Searching crystals of space group Cmmm for a target degree of spin polarisation near the Fermi level

Using r2SCAN+rVV10 in VASP, we work through 11 crystals of space group Cmmm, one at a time, in search of a degree of spin polarisation near the Fermi level of 90.37 % within 2.00 %. The crystal structures come from an earlier relaxation with PBE. We start from the known mean atomic mass of the candidates, listed below.

| candidate | mean atomic mass (u) |
|---|---|
| NbVO4 | 34.64 |
| TaCrSe4 | 91.47 |
| TaVSe4 | 91.30 |
| FeCo | 57.39 |
| TaVO4 | 49.31 |
| TiVO4 | 27.13 |
| CoNiF4 | 32.27 |
| CoNi2Cu | 59.97 |
| Fe3Co2Ni | 57.35 |
| TaFeSe4 | 92.11 |
| NbRuO4 | 43.00 |

Earlier results establish a rule that holds for crystals of space group Cmmm: as the mean atomic mass rises, the degree of spin polarisation near the Fermi level mostly falls. This rule steers the search.

The first candidate is CoNi2Cu, and its degree of spin polarisation near the Fermi level comes out as 63.96 %. This is too low, so we turn to a crystal with a lower mean atomic mass: TiVO4, with 27.13 u, which gives 100.00 %. Drawing a straight line through the two latest results, we expect the target at a mean atomic mass of about 35.90 u. We take NbVO4, at 34.64 u the closest left, and obtain 89.12 %. With this value within the tolerance, the search has found its crystal after three runs.